Search over biaxial strain in the (100) plane for a target volume per atom in ZrHfNi8As4 (Cmmm)

Calculations with MACE-MPA-0 in MACE serve to locate the biaxial strain in the (100) plane at which ZrHfNi8As4 (Cmmm) reaches a volume per atom of 13.68 Å³, within 0.03 Å³. Runs are possible at -2, -1, 0, +1 and +2 % only, so the answer has to be one of these settings.

The first run, at +2 %, gives 13.83 Å³.
So far the result is too high, and because stretching a crystal usually gives it more volume, the search moves to +1 %. There the calculation gives 13.68 Å³.
This is within the tolerance, and the search ends after two runs.